Calculations with PBEsol in SIESTA were used to find which of 16 crystals that contain hafnium has a mean nearest-neighbour distance of 2.48 Å, within 0.03 Å. We calculated one candidate at a time.

The candidates and their known mean atomic mass are listed below.

| candidate | structure | mean atomic mass (u) |
|---|---|---|
| HfSnO4 | P2_1/m | 60.2 |
| Ba2ZrHfO6 | Fm-3m | 64.0 |
| ZrHf5C3N3 | Cm | 88.5 |
| HfNi2Si2 | I4/mmm | 70.4 |
| Zr3HfMo2N6 | P-3m1 | 60.7 |
| HfTiVN3 | P-3m1 | 53.2 |
| Hf4CN3 | Pm-3m | 96.0 |
| HfH2 | I4/mmm | 60.2 |
| HfWCN | P3m1 | 97.1 |
| Hf6AlBSb | P-6 | 136.7 |
| HfMoP2 | Imm2 | 84.1 |
| Hf6Ta | I4/mmm | 178.8 |
| HfCoSi | half-Heusler | 88.5 |
| HfNbN2 | P4/mmm | 74.9 |
| HfInAu2 | Heusler | 171.8 |
| La2MgHfO6 | R-3 | 57.7 |

In earlier results for crystals that contain hafnium, crystals whose mean atomic mass is higher mostly have a larger mean nearest-neighbour distance. We rely on this trend when selecting candidates.

1. The first candidate was HfNi2Si2, with a mean nearest-neighbour distance of 2.37 Å.
2. With the result below the target, we turned to HfMoP2, whose mean atomic mass of 84.1 u is higher. It yielded 2.49 Å.

It is therefore the crystal that was looked for. The search required two runs.